Determination of the strain along [0001] under uniaxial stress that sets the density of NaAuTe (P6_3/mmc)

Target: a density of 6.75 g/cm³ for NaAuTe (P6_3/mmc), within 0.01 g/cm³. Variable: strain along [0001] under uniaxial stress. Method: vdW-DF in SIESTA 5.4.2. Runs are possible only at the following settings: -1, -0.5, 0, +0.5 and +1 %.

A first calculation at 0 % gives 6.81 g/cm³. So far the result is too high. It is known that stretching a crystal usually lowers its density. The next setting is therefore +0.5 %, and it yields 6.78 g/cm³.

Fitting a straight line to the last two results puts the target near +1.00 %. The run is made at +1 %, the nearest available setting, and gives 6.75 g/cm³. This is within the tolerance of the target, and the search stops after three runs.